I looked for the strain along [0001] under uniaxial stress that brings the volume per atom of YGe2SbTe5 (P3m1) to 30.646 Å³, within 0.020 Å³, using rev-vdW-DF2 in Quantum ESPRESSO. The calculations can only be done at 0, +0.8, +1.6 and +2.4 %. Any answer has to come from that set.

The first run, at 0 %, gives 30.266 Å³. The value so far is too low. Since stretching a crystal usually gives it more volume, the next setting to try is +1.6 %, which gave 30.512 Å³. The linear estimate from the last two runs is about +2.47 %. I used the nearest available setting, +2.4 %, and got 30.656 Å³. Good enough, as it's inside the tolerance, and the search ends there.

The table below gathers every run from the steps above, in chronological order.

| strain (%) | volume per atom (Å³) |
|---|---|
| 0 | 30.266 |
| 1.6 | 30.512 |
| 2.4 | 30.656 |